I am looking for a crystal among 12 crystals of the CsCl type whose Fermi velocity is 7.1 ×10⁵ m/s, give or take 0.4 ×10⁵ m/s. Each candidate is calculated separately with PW91 in Quantum ESPRESSO.

For each candidate, the volume per atom is known from earlier calculations:

| candidate | volume per atom (Å³) |
|---|---|
| CaCd | 28.2 |
| MgAg | 18.5 |
| InCu | 17.8 |
| CdAg | 19.3 |
| ScRu | 16.5 |
| AuPt | 16.8 |
| InIr | 17.2 |
| InPt | 18.2 |
| ScAg | 20.2 |
| InRu | 16.8 |
| SrTl | 34.4 |
| InRh | 16.9 |

For crystals of the CsCl type, earlier results link a larger volume per atom to a higher Fermi velocity in most cases. That guided which candidate I took.

Starting with InRu, I obtain a Fermi velocity of 3.7 ×10⁵ m/s. The value lies below the target, which points to a larger volume per atom. The next candidate is ScAg, with 20.2 Å³, and it yields 4.4 ×10⁵ m/s. A linear estimate from the last two results points to a volume per atom near 33.3 Å³. The closest remaining crystal is SrTl, at 34.4 Å³, which gives 7.7 ×10⁵ m/s. Above the target, so next comes CaCd, whose volume per atom is smaller at 28.2 Å³. It gives 6.9 ×10⁵ m/s. That matches the target of 7.1 ×10⁵ m/s, and the search ends after four runs.